Using HSE06@PBE in GPAW, we look for the strain along [0001] under uniaxial stress at which the minimum direct gap of MgZnO2 (P3m1) comes to 3.34 eV, with a tolerance of 0.01 eV. The crystal structures come from an earlier relaxation with PBEsol. The calculations are possible at -1, 0, +1 and +2 % and at no other setting.

The first run, at 0 %, gives 3.40 eV. This is too high, and one run does not show which way to move, so we make a second run at −1 %. It gives 3.42 eV.

We reverse the direction and run at +1 %, on the other side, which gives 3.37 eV. A linear estimate from the last two points puts the target at about +2.2 %. The closest setting available is +2 %, and it yields 3.34 eV. This meets the target of 3.34 eV within the tolerance, and the search finishes after four runs.